## Finding the biaxial strain in its plane that gives WMo2S6 (single layer) a target minimum direct gap

For WMo2S6 (single layer), I want the biaxial strain in its plane that puts the minimum direct gap at 0.981 eV, within 0.050 eV. The runs use PBE in CP2K. My calculations cover 0, +1.2, +2.4 and +3.6 % and nothing else.

The first run, at 0 %, gives 1.593 eV. At the extreme setting used first, the computed value is too high. The remaining settings lie on a single side, and +1.2 % is taken next. It gives 1.319 eV. Drawing a straight line through the last two results, I expect the target at about +2.7 %. At +2.4 %, the nearest setting, I get 1.068 eV. That moved in the right direction but fell short, so the next run is at +3.6 %, further on, with 0.838 eV. I could not find a setting within the tolerance. +2.4 % and +3.6 % are adjacent settings whose results bracket 0.981 eV, yet both miss it. +2.4 % comes closest, at 1.068 eV. Interpolating linearly between them puts the target at about +2.9 %.